This search goes through 12 crystals that contain oxygen to find a band gap of 5.329 eV, within 0.100 eV. One candidate is calculated at a time, using HSE06@PBE in GPAW 26.7.0. The structures were relaxed with a different method, PBEsol, before these calculations. For each candidate, the mean atomic mass is already available:

| candidate | structure | mean atomic mass (u) |
|---|---|---|
| YBiSbBrO4 | I4/mmm | 70.44 |
| ZrHfSe2O2 | Pmm2 | 76.61 |
| SiO2 | C2/c | 20.03 |
| GaAgO2 | P6_3/mmc | 52.40 |
| ZrHfO4 | P4/mmm | 55.62 |
| Li4H8I2BrClO4 | Pm | 23.45 |
| Ba2MgTeO6 | Fm-3m | 52.26 |
| BaSb2O6 | P-31m | 52.98 |
| Si2GeSnO8 | C2 | 31.29 |
| SrSnCO | P3m1 | 58.59 |
| BaZrCl2O2 | P4mm | 55.24 |
| MgZn3O4 | I-42m | 35.56 |

In crystals that contain oxygen, as earlier results show, the band gap mostly falls as the mean atomic mass rises: a higher mean atomic mass goes with a smaller band gap. This guides the search.

The first calculation, for BaSb2O6, gives 4.718 eV.

That is too low, so the next candidate has a lower mean atomic mass: GaAgO2, with 52.40 u. It gives 1.929 eV.

The result for GaAgO2 moved away from the target, against the rule of thumb. So the mean atomic mass is not all that counts. The search goes on. Since the value is too low, SiO2 is chosen next for its lower mean atomic mass, 20.03 u. It gives 7.496 eV.

Joining the last two results by a straight line suggests a mean atomic mass of about 32.63 u. Si2GeSnO8, at 31.29 u, is the nearest remaining candidate and gives 5.282 eV.

That matches the target of 5.329 eV, so this is the crystal sought. The search stops here.